Target: a minimum direct gap of 0.81 eV for LaTa2AlSe8 (C2), within 0.01 eV. The biaxial strain in the (001) plane is varied in r2SCAN runs with VASP 6.6.1. Structures come from an earlier relaxation with PBE. Calculations can be done at 0, +1.5, +3 and +4.5 % and at no other settings.

Starting at 0 % gives 0.72 eV. The opening run took the outermost setting and fell short of the target. This leaves a single direction open. Moving to +3 % gives 0.88 eV. Drawing a straight line through the last two results puts the target near +1.7 %. The closest available setting is +1.5 %, which gives 0.82 eV. This meets the target of 0.81 eV within tolerance, and no further runs are needed.